This section concerns the biaxial strain in the (100) plane needed for the minimum direct gap of SrCu2O2 (I4_1/amd) to reach 1.665 eV, within a tolerance of 0.010 eV. I ran PBEsol calculations in SIESTA 5.4.2 at successive settings. Before these calculations, I had relaxed all structures with r2SCAN. Calculations can be carried out only at the following settings: -1.5, 0, +1.5 and +3 %.

I started the search at 0 %, which gave 1.774 eV. The result is too high, but one point cannot show the direction of change, so I added a run at +3 %. This gave 1.550 eV.

A linear estimate from the last two runs places the target near +1.5 %. I therefore ran at +1.5 %, the closest setting available, and obtained 1.662 eV. This is close enough to 1.665 eV to fall within the tolerance, so no further runs were needed.